Among 10 crystals that contain caesium, one with a mean nearest-neighbour distance of 2.82 Å, within 0.04 Å, was sought. The mean nearest-neighbour distance was calculated for one candidate at a time with VASP 6.6.1 at the PBE level. The mean atomic mass was available for every candidate in advance and is tabulated below.

| candidate | mean atomic mass (u) |
|---|---|
| Cs2SnI6 (Fm-3m) | 127 |
| CsCoCl3 (P6_3/mmc) | 60 |
| CsAlSO (Imma) | 52 |
| CsScTeSe (Pmm2) | 96 |
| CsRbSiF6 (F-43m) | 40 |
| Cs4VBiCl12 (P-3m1) | 68 |
| CsAu (CsCl type) | 165 |
| Cs2GaTlF6 (Fm-3m) | 65 |
| CsK3Se6 (Cm) | 72 |
| Cs2SnI4Br2 (Imm2) | 117 |

The selection is guided by earlier results for crystals that contain caesium, in which a higher mean atomic mass mostly went with a larger mean nearest-neighbour distance.

CsScTeSe was calculated first, yielding a mean nearest-neighbour distance of 2.89 Å.

A result above the target was obtained, so CsK3Se6 was selected, having a lower mean atomic mass of 72 u. The calculation gave 2.82 Å.

The target of 2.82 Å is thus met within the tolerance, and the search is concluded after two runs.